**Reaching a set band gap in TaNbO5 (Pmc2_1) by varying the biaxial strain in the (001) plane**

Goal: find the biaxial strain in the (001) plane at which TaNbO5 (Pmc2_1) has a band gap of 3.21 eV (±0.01 eV). All runs used r2SCAN in VASP 6.6.1. Runs are only available at -2.25, -1.5, -0.75 and 0 %.

First run at 0 %, result 3.19 eV. Since the starting run used an extreme setting and fell short, everything left lies on one side of it. -1.5 % is next and gives 3.25 eV.

Drawing a straight line through the last two results gives about -0.50 %. At -0.75 %, the closest setting, the result is 3.21 eV. That is close enough, so the search stops after three runs.